Target: a formation energy of -0.514 eV/atom, within 0.060 eV/atom. Candidates: 10 crystals of space group I4mm. I calculate them one by one with AM05, in SIESTA 5.4.2. Known volumes per atom of the candidates, from earlier calculations:

```
candidate  volume per atom (Å³)
LaAl3Au                    20.5
SrHfCuO4                   12.3
RbLi2CuO2                  13.9
HfCuPbO4                   13.0
HfSnPb2O6                  14.1
KLi2CuO2                   13.3
WSiGe                      14.2
HfWS5                      33.8
NaLi2CuO2                  11.9
LaAl3Hg                    21.2
```

I rely on a trend seen in earlier results for crystals of space group I4mm: a larger volume per atom usually means a higher formation energy.

I start with HfSnPb2O6. Its formation energy comes out at -1.989 eV/atom.

Too low a result was obtained, and the next candidate, HfWS5, was picked for its larger volume per atom of 33.8 Å³. Its result is -0.468 eV/atom.

This crystal fits, which ends the search.